Search over the pressure for CaMgC2O6 (R-3), target minimum optical phonon frequency 128.1 cm⁻¹, tolerance 2.0 cm⁻¹. Method PBEsol, program VASP 6.6.1. Settings that can be run are limited to 0, 4, 8 and 12 GPa.

Starting at 0 GPa, the result is 150.8 cm⁻¹.

The starting setting was the end of the available range, and its value was too high. The search can move in one direction only. Next: 4 GPa, giving 140.9 cm⁻¹.

A straight line through the last two runs reaches the target at about 9.2 GPa. Nearest available setting 8 GPa: 129.3 cm⁻¹.

That meets the target 128.1 cm⁻¹ within tolerance. Search stopped after three runs.